Finding the biaxial strain in the (10-10) plane that gives MgZnO2 (P3m1) a wanted maximum zone-centre phonon frequency without LO shift

We determine the biaxial strain in the (10-10) plane for which the maximum zone-centre phonon frequency without LO shift of MgZnO2 (P3m1) equals 661.12 cm⁻¹ within 1.00 cm⁻¹, and we do so by running PBEsol calculations in the unnamed code. For this question, the available settings are -3, -2, -1 and 0 %, and we cannot compute any values in between.

We begin with a run at 0 %, which gives 642.24 cm⁻¹. I start at one end of the range, and the result falls short. This leaves settings on one side only. With -2 %, the value becomes 661.07 cm⁻¹. The search stops here, with two runs in total, because this value matches 661.12 cm⁻¹ closely enough.